Which of 9 crystals of the Cu3Au type has a Young's modulus of 285.9 GPa, within 20.0 GPa, is examined here with PBEsol in VASP 6.6.1, the Young's modulus being calculated for one candidate at a time.

For each candidate, the mean nearest-neighbour distance obtained in earlier calculations is given in the table below.

| candidate | mean nearest-neighbour distance (Å) |
|---|---|
| Mg3Sn | 3.143 |
| Cu3Pd | 2.586 |
| Zn3Sn | 2.910 |
| PdRu3 | 2.678 |
| HfAl3 | 2.868 |
| Ti3Al | 2.829 |
| PdIr3 | 2.716 |
| TiNi3 | 2.516 |
| Au3Sn | 2.970 |

The choice of candidates was guided by earlier results for crystals of the Cu3Au type, according to which those with a larger mean nearest-neighbour distance mostly show a lower Young's modulus. A value of 64.7 GPa is found for the first candidate, Mg3Sn. To raise the result, a crystal with a smaller mean nearest-neighbour distance is selected: HfAl3 (2.868 Å). Its calculation yields 171.8 GPa. The last two results, joined by a straight line, indicate a mean nearest-neighbour distance of approximately 2.575 Å. The candidate closest to this, Cu3Pd (2.586 Å), gives 157.4 GPa. Contrary to expectation, the calculation of Cu3Pd moves the result away from the target. The mean nearest-neighbour distance is thus not all that counts, and the search is continued. To raise the result, a crystal with a smaller mean nearest-neighbour distance is selected: TiNi3 (2.516 Å). Its calculation yields 274.7 GPa. This crystal is therefore the one that was sought, and the search was concluded after four runs.